Looking through crystals of space group P-3m1 for a set value of Debye temperature

The question: which of 15 crystals of space group P-3m1 has a Debye temperature of 490.2 K, within 20.0 K? We calculate the Debye temperature with SevenNet-l3i5 in SevenNet, one candidate at a time. From earlier calculations we already know the mean nearest-neighbour distance of each candidate:

```
candidate	mean nearest-neighbour distance (Å)
Hf2NbO6	2.191
LaYMn2O6	2.032
LiMg2Au	2.781
Al3CuPt	2.486
ScGaCu2O4	1.906
CoPt2Si6	2.357
ScGa2InSe6	2.589
ZrVN2	2.184
MnCdS2	2.659
Mn9AgIr2N3	2.081
Dy2CF2	2.408
Nb7CrN8	2.224
WMoN2	2.198
ZrWN2	2.256
Hf3Ta3Al6C10	2.108
```

Among crystals of space group P-3m1, a larger mean nearest-neighbour distance mostly goes with a lower Debye temperature, according to earlier results. That helps us pick the next candidate. Our first calculation, for Hf3Ta3Al6C10, gives 525.1 K. That is too high, so next we take a crystal with a larger mean nearest-neighbour distance: Hf2NbO6, whose mean nearest-neighbour distance is 2.191 Å. It gives 486.2 K. Close enough to 490.2 K. This crystal is the one we were after.